# Effective hole mass screening of crystals that contain sulfur against a target value

This section searches 14 crystals that contain sulfur for one with an effective hole mass of 0.7 mₑ within 0.1 mₑ. Each candidate's effective hole mass is calculated in turn with PBEsol, using Quantum ESPRESSO.

The band gap of each candidate is known from earlier calculations and is listed below.

```
candidate	band gap (eV)
K3SbS4 (I-43m)	2.14
KLaHf2S6 (P4/mmm)	0.36
Pb2SeSO6 (Pm)	2.92
Cd5TeSe2S2 (I-4m2)	0.39
Zn5PbS6 (P3m1)	0.52
BeHgS2 (R3m)	0.78
Zn6Te3Se2S (P3m1)	0.40
Cd4SeS3 (P-43m)	0.81
MgMnCd2S4 (Pm)	0.88
BPS2O2 (C2)	2.61
CaCo2S4 (spinel)	0.83
HfPbSO2 (P4/mmm)	1.34
La4S3O3 (P2/m)	1.13
ZnS (P6_3mc)	2.12
```

Previous results show a tendency, within crystals that contain sulfur, for a larger band gap to go with a larger effective hole mass. This informs the order in which candidates are examined.

Starting with BPS2O2 gives an effective hole mass of 0.9 mₑ.

The result lies above the target. The next choice, K3SbS4, has a smaller band gap of 2.14 eV and gives 1.5 mₑ.

The result for K3SbS4 moved away from the target, against the rule of thumb, so the band gap is evidently not the only factor. The search continues. Since the result is above the target, CaCo2S4 is chosen next for its smaller band gap of 0.83 eV. Its result is 1.5 mₑ.

With the value above the target, a candidate with a smaller band gap is needed, and KLaHf2S6 (0.36 eV) gives 0.7 mₑ.

This crystal is therefore the one being looked for.